**Finding a suitable in-plane Young's modulus among sheets that contain bromine**

One by one, 13 sheets that contain bromine are calculated with PBE in GPAW 26.7.0, with the goal of finding an in-plane Young's modulus of 25.19 N/m within 5.00 N/m.

Each candidate's mean nearest-neighbour distance is known from earlier calculations. These values are shown below.

```
candidate	mean nearest-neighbour distance (Å)
ZrBrN	2.36
InBr	3.02
GeBrN	2.19
Hf2BrN2Cl	2.37
ZnCdBr4	2.69
Zr2BrN2Cl	2.38
SnBrN	2.35
FeBr2	2.63
Hf2BrN2F	2.30
PbBr2	3.08
Ti2BrN2Cl	2.25
SnPbBr4	3.04
CdBr2	2.82
```

Earlier results for sheets that contain bromine show that those with a larger mean nearest-neighbour distance mostly have a lower in-plane Young's modulus. This trend guides the choice among the candidates. A first calculation on ZrBrN yields 129.84 N/m. As the value is too high, the next candidate should have a larger mean nearest-neighbour distance. For InBr, with 3.02 Å, the calculation gives 11.93 N/m. Being below the target, this result leads us to CdBr2, which has a smaller mean nearest-neighbour distance of 2.82 Å. The calculation returns 22.30 N/m. Since this result falls within the tolerance, this is the crystal that was sought, found after three runs.